Which of these 10 crystals that contain niobium reaches a formation energy of -2.98 eV/atom within 0.10 eV/atom? Running them in turn with PBEsol in GPAW 26.7.0.

Volume per atom of the candidates, from earlier calculations:

| candidate | structure | volume per atom (Å³) |
|---|---|---|
| NbP | Pnma | 15.8 |
| KBaHfNbO6 | F-43m | 13.6 |
| NbAl5Ni4 | P4/mmm | 12.7 |
| NbW7 | P-4m2 | 16.1 |
| ZrHfNb2N4 | P3m1 | 11.0 |
| Ta5NbN6 | P-62m | 11.2 |
| Ti3NbO8 | Immm | 10.7 |
| TaNbSi3C5 | P3m1 | 11.8 |
| TaNbP2 | Imm2 | 15.5 |
| ScNbGe2Te8 | Cm | 27.5 |

Earlier results on crystals that contain niobium: volume per atom and formation energy mostly rise together. A larger volume per atom usually means a higher formation energy. This guides which candidate to try.

Run 1 is Ta5NbN6. Its formation energy comes out at -1.34 eV/atom. The value is too high. With a smaller volume per atom of 10.7 Å³, Ti3NbO8 is next and gives -2.99 eV/atom. This is the crystal we were looking for. The search ends.